Which biaxial strain in the (010) plane gives TiSi3O8 (C2/m) a density of 4.14 g/cm³, within 0.01 g/cm³? Runs with SevenNet-0+D3(BJ) in SevenNet settle the question. Calculations are available only at the following settings: 0, +0.75, +1.5 and +2.25 %.

At 0 %, the first run yields 4.23 g/cm³. Because stretching a crystal usually lowers its density and the value so far is too high, +0.75 % is the setting to try next. It gives 4.19 g/cm³.

Drawing a straight line through the last two results puts the target near +1.69 %. At +1.5 %, the nearest setting, the value is 4.14 g/cm³. The value falls inside the tolerance around the target, 4.14 g/cm³, and the search ends.